## Dependence of the mean nearest-neighbour distance of InAlSb2 (P3m1) on biaxial strain in the (0001) plane

The aim is to find the biaxial strain in the (0001) plane at which the mean nearest-neighbour distance of InAlSb2 (P3m1) reaches 2.705 Å, within 0.001 Å. Calculations with PBEsol in VASP are used to answer this. Runs can be carried out at -1.5, -1, -0.5 and 0 %, and at no other settings.

For the first run, at −1.5 %, the value obtained is 2.701 Å.

Given that stretching a crystal usually moves its atoms apart, and that the present value is too low, the setting −1 % follows. Its result is 2.705 Å. That value is acceptable, and the search is complete.